Among crystals of space group R3, one crystal with the wanted band gap

Among 14 crystals of space group R3, a crystal is sought whose band gap is 3.371 eV, within 0.200 eV. Each candidate is calculated in turn with LDA, using VASP 6.6.1. The table below lists the mean nearest-neighbour distance for each candidate, taken from earlier calculations.

| candidate | mean nearest-neighbour distance (Å) |
|---|---|
| LiTi2BiO6 | 1.9336 |
| GaIn6Sb7 | 2.7357 |
| Ti4Si3Ge | 2.5636 |
| Sc3GaO6 | 1.9926 |
| YIn3O6 | 2.1252 |
| ScAl5N6 | 1.8935 |
| AsPI6 | 2.7500 |
| Lu2AlGaO6 | 1.9728 |
| Ge7Sn | 2.4715 |
| Fe3RuPb4 | 2.6041 |
| Si3Ge3N8 | 1.7563 |
| Ru4Si3Ge | 2.3866 |
| GaIn3O6 | 2.0298 |
| HfTiPd2O6 | 1.9954 |

Among crystals of space group R3, a larger mean nearest-neighbour distance has in earlier results mostly gone with a smaller band gap. The search makes use of this.

The calculation for GaIn3O6, the first candidate, gives a band gap of 1.530 eV. The result falls short of the target, so the search turns to a smaller mean nearest-neighbour distance. With Si3Ge3N8, whose mean nearest-neighbour distance is 1.7563 Å, the value is 3.260 eV. With the target at 3.371 eV, this result is close enough, and the search concludes with this crystal.